Finding the thickness of a hydrogen-capped film with (110) faces that gives SiGe (zinc blende) a chosen band gap

For SiGe (zinc blende), the band gap should reach 1.47 eV, within 0.04 eV. The thickness of a hydrogen-capped film with (110) faces needed is found with PBEsol in VASP. The choice is limited to 5.9, 9.8, 13.8 and 17.7 Å, since runs are possible only there.

A first run at 17.7 Å yields 0.73 eV. Too low at the end of the range: the first run leaves only one side to search. Running 13.8 Å next gives 0.81 eV. The target is still further on, so 5.9 Å comes next. It gives 1.44 eV. That is close enough to 1.47 eV. The search needed three runs in all.

All runs described above are collected here in order.

| thickness (Å) | band gap (eV) |
|---|---|
| 17.7 | 0.73 |
| 13.8 | 0.81 |
| 5.9 | 1.44 |